Here the goal is a lattice parameter a of 6.1218 Å for ZnIn2Se4 (I-42m), to within 0.0200 Å, by adjusting the share of Se replaced by Te. I did the calculations with PET-OMat-S in UPET. My runs are limited to 0, 25, 50, 75 and 100 %, with nothing in between.

First I tried 0 %. That gives 5.8877 Å. A run at one limit of the range gave a value that is too low. The search can only move inward from there. Next comes 25 %, with a result of 6.0020 Å. The straight line through the last two results hits the target around 51 %. The closest setting is 50 %, and that gives 6.1319 Å. Since this is within the tolerance, I ended the search here.